The mean nearest-neighbour distance of Ti2TaNbAl12 (Pmmm) is to be brought to 2.693 Å, within 0.002 Å. The required strain along [100] under uniaxial stress is found by runs with r2SCAN, done in VASP. Runs are possible only at -2, -1, 0, +1 and +2 %.

A first run at 0 % gives 2.703 Å. -2 % is chosen next. The reason is that the current value is too high and stretching a crystal usually moves its atoms apart. The run at -2 % gives 2.686 Å. From a linear estimate, the target is expected near -1.2 %. So -1 % is used, as the closest setting. The result is 2.694 Å. This lies within the tolerance of the target. The search is finished after three runs.